Cs2CdSeSO6 (R3m): finding the pressure that gives the wanted band gap

The task is to find the pressure that brings the band gap of Cs2CdSeSO6 (R3m) to 4.035 eV, within 0.020 eV. Calculations with LAK in VASP answer it. We restrict the search to 0, 1.5, 3 and 4.5 GPa, since the setup allows runs at these settings only.

We begin with a run at 0 GPa, which gives 3.745 eV. Because the first run starts at the end of the available range and falls short of the target, the search continues only on the remaining side. Setting 1.5 GPa follows and yields 3.899 eV. Drawing a straight line through the last two results, we expect the target at about 2.8 GPa. The closest setting we can use is 3 GPa, which gives 4.029 eV. This falls within the tolerance, which completes the search in three runs.

The table below lists all runs described above, in the order in which we made them.

| pressure (GPa) | band gap (eV) |
|---|---|
| 0 | 3.745 |
| 1.5 | 3.899 |
| 3 | 4.029 |